Calculations with PBEsol in VASP are used to find out which pressure brings the entropy at 298 K of LaP (rock salt) to 32.81 J/(K·mol of atoms), to within 0.10 J/(K·mol of atoms). It should be kept in mind that runs are possible only at 0, 2, 4, 6 and 8 GPa.

The search starts at 8 GPa, where the result is 31.00 J/(K·mol of atoms). Since the first result was too low and it came from the setting at the very end of the range, the search had to move in the only direction left. This led to 4 GPa, which gave 32.11 J/(K·mol of atoms). Drawing a straight line through the last two results puts the target at about 1.5 GPa. The closest available setting is 2 GPa, and there the value is 32.80 J/(K·mol of atoms). Since this lies within the tolerance, no further runs are needed.